This page tracks a search: what strain along [1-100] under uniaxial stress brings the density of ScInN2 (R-3m) to 6.665 g/cm³, to within 0.007 g/cm³? The calculations use PET-MAD-S 1.6+D3(BJ) in UPET 0.3.1. The workflow accepts only -1.2, 0, +1.2 and +2.4 % as settings, so the answer has to come from this list.

We begin with 0 %, which gives 6.624 g/cm³. So far the result is too low. We know that stretching a crystal usually lowers its density, so the next run uses -1.2 % and gives 6.668 g/cm³.

That is within the tolerance, so no further runs are needed. An interpolation between the runs gives about -1.12 % for exactly 6.665 g/cm³.